At what thickness of a film with (11-20) faces does MgZn3Se2S2 (P3m1) reach an ionisation energy of 5.837 eV, to within 0.020 eV? Calculations with PBEsol in VASP can settle this. For this one, runs can be done at 3.9, 5.9, 7.8 and 9.8 Å and nowhere in between.

The run at 5.9 Å is the starting point, and it yields 6.007 eV. Too high, but a single run doesn't show the trend. A second run at 3.9 Å gives 6.269 eV. That step went the wrong way, so the next run is on the other side, at 7.8 Å. It gives 5.969 eV. Right direction, not far enough yet. The run at 9.8 Å gives 5.843 eV. That meets the target within the tolerance, and the search ends here.

To keep things easy to follow, all runs are collected below in the order they were done.

| thickness (Å) | ionisation energy (eV) |
|---|---|
| 5.9 | 6.007 |
| 3.9 | 6.269 |
| 7.8 | 5.969 |
| 9.8 | 5.843 |